The task is to find a Debye temperature of 266.21 K, within 10.00 K, among 9 crystals that contain tantalum. Candidates are calculated one at a time using MACE-MPA-0 in MACE. The known mean atomic mass of all candidates is listed in the following table.

```json
[
  {"candidate": "ZrTaC", "structure": "P3m1", "mean atomic mass (u)": 94.7},
  {"candidate": "TaSiP", "structure": "P4/nmm", "mean atomic mass (u)": 80.0},
  {"candidate": "Sc2TaNbO8", "structure": "P1", "mean atomic mass (u)": 41.0},
  {"candidate": "TaCoRe", "structure": "P3m1", "mean atomic mass (u)": 142.0},
  {"candidate": "Ta2Nb2CN3", "structure": "C2/m", "mean atomic mass (u)": 75.2},
  {"candidate": "TaNbAs4", "structure": "P2/c", "mean atomic mass (u)": 95.6},
  {"candidate": "TaCr3Si4", "structure": "R3", "mean atomic mass (u)": 56.2},
  {"candidate": "Ta2WSi6", "structure": "C222", "mean atomic mass (u)": 79.4},
  {"candidate": "Ba2TaAsO6", "structure": "Fm-3m", "mean atomic mass (u)": 62.7}
]
```

The choice is guided by earlier results for crystals that contain tantalum: where the mean atomic mass is higher, the Debye temperature is mostly lower. The calculation for Ba2TaAsO6, the first candidate, yields a Debye temperature of 398.09 K. This is too high, so the next candidate has a higher mean atomic mass: TaNbAs4, with 95.6 u. It gives 384.03 K. To bring the value down, the next candidate has a higher mean atomic mass. This is TaCoRe at 142.0 u, giving 262.62 K. That meets the target of 266.21 K within the tolerance. The search ends here, after three runs.